We look for a defect formation energy of 7.17 eV, within 0.30 eV, among 11 point defects in crystals that contain aluminium. Each candidate gets its own PET-OMat-S calculation in UPET 0.3.1. For each candidate, the outward shift of the neighbours is known from earlier calculations. The table shows these values.

| candidate | crystal structure | defect | mean outward shift of neighbours (Å) |
|---|---|---|---|
| Al2GaN3 | Cmc2_1 | N-on-Ga antisite, cell of 24 atoms | 0.03 |
| Al3InN4 | Cm | Al vacancy (site 1 of 3), cell of 31 atoms | 0.23 |
| Al2SbAs | P-4m2 | Al vacancy (next to 2 As and 2 Sb), cell of 31 atoms | -0.20 |
| AlGaInP3 | P3m1 | Ga-on-In antisite (site 2 of 2), cell of 36 atoms | -0.14 |
| AlGaIn2P4 | P3m1 | Al-on-P antisite (next to 1 Al and 3 In), cell of 32 atoms | 0.11 |
| ThAl2Au2 | P4/nmm | Th vacancy, cell of 29 atoms | 0.00 |
| AlPd | CsCl type | Pd vacancy, cell of 31 atoms | -0.07 |
| Al2GaAs3 | P3m1 | Ga vacancy (site 1 of 2), cell of 35 atoms | -0.18 |
| AlGa2Sb3 | P3m1 | Ga-on-Sb antisite (site 1 of 6), cell of 36 atoms | -0.16 |
| Al5Ni4Cu | P4/m | Ni vacancy, cell of 29 atoms | -0.06 |
| AlGa2In2N5 | R3m | Ga vacancy (site 2 of 2), cell of 39 atoms | 0.12 |

Among point defects in crystals that contain aluminium, those with a larger outward shift of the neighbours mostly have a higher defect formation energy. We use this trend to choose the next candidate.

The Al vacancy in Al2SbAs is calculated first and gives 2.87 eV.

Since the result is too low, the next choice is the N-on-Ga antisite in Al2GaN3, with a larger outward shift of the neighbours of 0.03 Å. The calculation gives 7.03 eV.

This crystal is the one we were looking for. The search ends after two runs.